### Biaxial strain in the (100) plane needed to reach a target volume per atom for ZnH2SO5 (P-1)

At which biaxial strain in the (100) plane does the volume per atom of ZnH2SO5 (P-1) reach 9.57 Å³, within 0.02 Å³? Calculations with r2SCAN in VASP answer this. At settings other than -3.6, -2.4, -1.2 and 0 %, no runs can be done.

A first calculation at 0 % returns 9.72 Å³.

It is known that stretching a crystal usually gives it more volume. With the current value too high, that points to -1.2 %, and the run there gives 9.57 Å³.

The target of 9.57 Å³ is met within the tolerance, and the search is complete after two runs.